## The biaxial strain in the (0001) plane needed for a chosen strain normal to the plane in TaNb3C2N2 (R-3m)

The question is at which biaxial strain in the (0001) plane the strain normal to the plane of TaNb3C2N2 (R-3m) reaches 1.5 %, within 0.1 %. We answer it with PBE calculations in VASP. The settings we can actually compute are -1.6, -0.8, +0.8 and +1.6 %, and no others.

We start at +0.8 % and get −0.7 %. The current value is too low, and a crystal that is stretched in a plane usually gets thinner across it. So the next run uses −0.8 %. The result is 0.7 %.

Drawing a line through the last two points puts the target near −1.71 %. We take −1.6 %, the closest option, and get 1.5 %. That is within the tolerance, so the search stops here.